This entry searches for the strain along [11-20] under uniaxial stress at which Pb5Te4Se (R-3m) has a mean nearest-neighbour distance of 3.1632 Å, within 0.0010 Å. All runs use PBEsol in VASP. Runs are available only at -4.5, -3, -1.5 and 0 %.

The first run is at 0 %. It gives 3.1721 Å. Current value: too high. It is known that stretching a crystal usually moves its atoms apart. That points to -1.5 %, which gives 3.1629 Å. Result: -1.5 %, with 3.1629 Å. This meets the target. Interpolating between the runs gives about -1.45 % for exactly 3.1632 Å.